We searched for the biaxial strain in the (001) plane that brings the volume per atom of Si4GeC3 (P-43m) to 13.08 Å³ within 0.03 Å³, using rMS-RPBEl in VASP. We can run at -1.6, -0.8, 0, +0.8 and +1.6 % and at no other setting.

First result: 12.83 Å³, at 0 %.

The value so far is too low. Since stretching a crystal usually gives it more volume, the next setting is +1.6 %, which gives 13.08 Å³.

That is within tolerance, so no further run is needed. The search took two runs.